For BaMnSb2 (I4/mmm), the biaxial strain in the (001) plane giving a strain normal to the plane of 0.44 % within 0.09 % is located with PBE calculations in the unnamed plane-wave code. Results can be obtained at -1, -0.5, +0.5 and +1 % and at no intermediate or additional settings.

At +1 %, a value of -0.86 % is obtained. It is known that a crystal that is stretched in a plane usually gets thinner across it. With the current value too low, -0.5 % was therefore chosen next, and 0.42 % was obtained. This is within the tolerance, and the search ends.